This section finds the biaxial strain in the (010) plane giving FeCoNi2 (Cmmm) a mean nearest-neighbour distance of 2.486 Å, within 0.002 Å, using PET-OMat-S calculations in UPET. The data set contains runs at -0.5, 0, +0.5 and +1 % and at no other settings.

A first calculation at 0 % gives 2.474 Å. +0.5 % is chosen next. The value so far is too low, and stretching a crystal usually moves its atoms apart. The run with +0.5 % gives 2.486 Å. That lies within the tolerance, so no further runs are made.